## Tuning the ionisation energy of Si (diamond) by thickness of a hydrogen-capped film with (110) faces

For Si (diamond), the question was at which thickness of a hydrogen-capped film with (110) faces its ionisation energy would equal 4.732 eV, to within 0.020 eV. Runs with PBEsol in GPAW were made to answer it. The calculations were restricted to the settings 3.8, 5.8, 7.7 and 9.6 Å, and no other values were accessible.

The search began at 9.6 Å, which gave 4.671 eV. At the outermost setting the value was too low. This left the settings on one side only, and of these 7.7 Å was taken next. It gave 4.725 eV. The result lay within the tolerance of the target, so the search for 4.732 eV was complete after two runs.